## Adjustment of the biaxial strain in the (001) plane for a chosen birefringence of LiF (rock salt)

I searched for the biaxial strain in the (001) plane at which the calculated birefringence of LiF (rock salt) equals 0.0051 within 0.0005. All runs used PBEsol in Quantum ESPRESSO. I could run the calculations only at the following settings: -1.6, -0.8, 0, +0.8 and +1.6 %.

A first run at 0 % resulted in 0.0000.
The result lay below the target, and with only one run the direction was unclear. A run at +1.6 % gave -0.0049.
A linear estimate from the last two results puts the target near −1.67 %. I used the closest available setting, −1.6 %, which gave 0.0052.
With this value inside the tolerance, I ended the search, having made three runs.